**Finding the biaxial strain in the (100) plane that sets the in-plane stress of Mg2ZnCdO4 (C2/m)**

For Mg2ZnCdO4 (C2/m), the biaxial strain in the (100) plane is adjusted until the in-plane stress comes to -4.803 GPa, within 0.700 GPa. The in-plane stress is calculated with PBEsol in the unnamed plane-wave code. Runs are available only at -2, -1, +1 and +2 %.

The first setting is -2 %. It gives -6.341 GPa. So far the result is too low. Because more stretching needs more tensile stress, the search moved to +1 %. That run gave 2.809 GPa.

The results at -2 % and +1 % bracket the target. So -1 %, which lies between them, is next. It gives -3.046 GPa. No available setting reaches -4.803 GPa within the tolerance. The bracketing neighbours are -2 % and -1 %. The closest result is -6.341 GPa, from -2 %. A straight line through both results crosses the target at roughly -1.5 %.